The target is a minimum direct gap of 2.250 eV for ScInN2 (R-3m), with a tolerance of 0.020 eV, and the setting to be varied is the strain along [0001] under uniaxial stress. The calculations are done with PBEsol in SIESTA. The calculations are possible at the settings -1.5, 0, +1.5 and +3 % and at no others.

The initial run is made at +3 % and gives 2.064 eV. With the first run at an extreme setting and its value too low, all remaining choices lay on one side. Of these, 0 % was taken next. Its result was 2.444 eV.

The last two runs define a straight line that crosses the target at about +1.5 %. Of the available settings, +1.5 % is closest, and it yields 2.261 eV. This result lies close enough to the target, so no further runs are needed.